# The Fermi velocity of crystals of space group I4/mmm and the search for a target value

The question was which of 13 crystals of space group I4/mmm would reach a Fermi velocity of 4.8 ×10⁵ m/s, to within 0.4 ×10⁵ m/s. To answer it, the Fermi velocity was calculated for one candidate after another with PBE, using VASP 6.6.1.

From earlier calculations, the mean nearest-neighbour distance of every candidate was already known. These values are listed below.

| candidate | mean nearest-neighbour distance (Å) |
|---|---|
| ScAg2 | 2.93 |
| Ag2Pt | 2.85 |
| VPd3 | 2.74 |
| Al3Mo | 2.69 |
| Co2NiAg | 2.57 |
| In | 3.36 |
| Ni3Pd | 2.58 |
| Ti | 2.83 |
| TiAl2Rh | 2.68 |
| VSi2 | 2.57 |
| Ge2Sn | 2.94 |
| NbGa3 | 2.70 |
| AgSn2 | 3.08 |

The choice was guided by earlier results for crystals of space group I4/mmm, in which a larger mean nearest-neighbour distance was mostly found together with a higher Fermi velocity.

I started with NbGa3, which gave 3.3 ×10⁵ m/s. Since the result was below the target, I moved to a larger mean nearest-neighbour distance and took Ti (2.83 Å). This gave 3.0 ×10⁵ m/s. Against the rule of thumb, Ti took the result further from the target. The mean nearest-neighbour distance was clearly not the only thing that counted, and the search went on. Because the result was too low, the search turned to a larger mean nearest-neighbour distance. ScAg2, with a mean nearest-neighbour distance of 2.93 Å, gave 5.0 ×10⁵ m/s. This was the crystal that was being looked for, so the search ended.